**Matching a target ionisation energy within films that contain carbon**

The aim is to identify, among 9 films that contain carbon, a crystal with an ionisation energy of 5.229 eV within 0.200 eV, calculating the ionisation energy of one candidate after another with PBEsol in Quantum ESPRESSO. The geometries are taken from an earlier relaxation carried out with PBE. Values of the band gap from earlier calculations are available for all candidates and are shown below.

| candidate | crystal structure | film | band gap (eV) |
|---|---|---|---|
| PbCO3(010) | Pnma | 10.5 Å | 3.4 |
| CaSc2CO2(100) | I4/mmm | 3.9 Å | 0.6 |
| CO2(100) | P4_12_12 | 4.1 Å | 4.7 |
| ZrSiC2(11-20) | R3m | 9.9 Å | 0.7 |
| Al2CS(11-20) | R3m | 10.4 Å | 0.9 |
| GeSiC2(110) | I-42d | 11.1 Å, H-capped | 1.9 |
| In2CS(11-20) | R3m | 7.7 Å | 0.5 |
| SiC(110) | zinc blende | 6.2 Å, H-capped | 2.4 |
| Cs2PdC2(11-20) | P-3m1 | 11.5 Å | 1.2 |

The choice is guided by earlier results for films that contain carbon, in which the band gap and the ionisation energy mostly rise together. The search opens with In2CS(11-20), for which the result is 4.978 eV. That is too low, so a crystal with a larger band gap is chosen next: ZrSiC2(11-20), whose band gap is 0.7 eV. It gives 3.662 eV. Contrary to the rule of thumb, ZrSiC2(11-20) took the result further from the target, which shows that the band gap does not decide the matter alone. The search goes on. As the result is too low, the search moves to a larger band gap and takes GeSiC2(110) (1.9 eV), which comes out at 4.780 eV. By a linear estimate from the last two results, the target corresponds to a band gap near 2.4 eV. The closest remaining candidate is SiC(110) (2.4 eV), which yields 5.151 eV. The value is close enough to the target of 5.229 eV, so the search ends with this crystal.